We have 9 crystals with the half-Heusler structure and want one with a minimum optical phonon frequency of 139.9 cm⁻¹, give or take 4.0 cm⁻¹. The minimum optical phonon frequency is obtained from PBE calculations in ABINIT, for one candidate after another. We already have the bulk modulus for each candidate from previous calculations:

```
candidate  bulk modulus (GPa)
NbFeSb                    165
HfNiGe                    143
ZrCoP                     166
TiNiGe                    145
NaLiS                      33
AlInHg                     41
ScPtSb                    113
ScNiSb                    105
AlInAu                     78
```

In earlier results for crystals with the half-Heusler structure, candidates with a higher bulk modulus have mostly had a higher minimum optical phonon frequency, which points the search in a useful direction. For the first candidate, ScPtSb, the calculation gives 149.6 cm⁻¹. The value exceeds the target, so we turn to a crystal with a lower bulk modulus. For ScNiSb, at 105 GPa, the result is 194.6 cm⁻¹. The result for ScNiSb moved away from the target, against the rule of thumb, so the bulk modulus is evidently not all that counts. We continue the search. To bring the value down, we pick AlInHg, whose bulk modulus of 41 GPa is lower. This yields 109.4 cm⁻¹. The linear estimate from the last two results places the target near a bulk modulus of 64 GPa. The closest remaining candidate is AlInAu, at 78 GPa, which yields 140.0 cm⁻¹. This result is within the tolerance of the target value, so the search stops, having needed four runs.